The question considered is which biaxial strain in the (10-10) plane brings the in-plane stress of Al5InSb6 (P31m) to −1.3 GPa, with a tolerance of 0.2 GPa. It is answered by AM05 calculations in SIESTA 5.4.2. Calculations are available only at the following settings: -2.4, -1.2, +1.2 and +2.4 %.

Starting at +1.2 %, the value obtained is 1.2 GPa.

As more stretching needs more tensile stress, and the value obtained so far was too high, the search continued with −2.4 %. The result was −2.5 GPa.

A straight line through the last two runs reaches the target at about −1.2 %. The nearest available setting is −1.2 %, which gives −1.3 GPa.

This value lies within the tolerance of the target, and the search stops after three runs.